### HfTiCN (R3m): setting the volume per atom by strain along [11-20] under uniaxial stress

Our goal here: a volume per atom of 10.953 Å³ for HfTiCN (R3m), within 0.006 Å³, by choosing the right strain along [11-20] under uniaxial stress. All runs are done with PET-MAD-S 1.6 in UPET. The settings we are able to run are -1, -0.5, 0, +0.5 and +1 %, and no others.

The first setting is 0 %, which gives 10.985 Å³. A value that is too high has to be corrected, and because stretching a crystal usually gives it more volume, the correction means going to −0.5 %. That run gives 10.951 Å³. This value is close enough to the target, and we stop after two runs.